Calculations with PBEsol in the unnamed code determine at which pressure the lattice parameter a of Zr8Mo4CN3 (P-3m1) comes to 3.125 Å within 0.002 Å. The available settings are limited to 0, 4, 8 and 16 GPa.

The first run, at 0 GPa, gives 3.142 Å. We know that pressure usually shortens the lattice parameters. As the present value is too high, the search continues with 8 GPa and obtains 3.114 Å.

The last two runs define a straight line that meets the target at about 4.9 GPa. We therefore calculate at 4 GPa, the nearest option, which gives 3.124 Å. This satisfies the tolerance, and the search concludes.

All runs from the procedure above appear in the following table in the order we carried them out.

```json
[
  {"pressure (GPa)": 0, "a (Å)": 3.142},
  {"pressure (GPa)": 8, "a (Å)": 3.114},
  {"pressure (GPa)": 4, "a (Å)": 3.124}
]
```